### Finding the strain along [001] under uniaxial stress that gives V3Ni2 (I4/mmm) a chosen volume per atom

For V3Ni2 (I4/mmm), we look for the strain along [001] under uniaxial stress that gives a volume per atom of 11.979 Å³ within 0.008 Å³. The volume per atom is calculated with r2SCAN, using the unnamed code. Only the following settings can be used in a run: -1, 0, +1 and +2 %.

The first run, at 0 %, gives 11.924 Å³.

The next run uses +1 % and gives 11.977 Å³. This choice follows from two facts: the value so far is too low, and stretching a crystal usually gives it more volume. The result meets the target of 11.979 Å³ within the tolerance. The search stops here.